The aim is to find the share of Si replaced by Sn for which Si (R-3) has a density of states near the Fermi level of 0.155 states/eV per atom, to within 0.006 states/eV per atom. Calculations with PBEsol, carried out in VASP 6.6.1, serve this purpose. For this purpose, computations are limited to the values 25, 50, 75 and 100 %.

A first calculation is carried out at 25 % and returns 0.137 states/eV per atom. At the limit of the range the value obtained was lower than required. The search therefore moves inward to 75 %, for which the calculation gives 0.238 states/eV per atom.

The target lies between the results at 25 % and 75 %. The next run is therefore made at 50 %, between these two settings, and gives 0.155 states/eV per atom. With this result the target of 0.155 states/eV per atom is met within the tolerance, and the search is complete.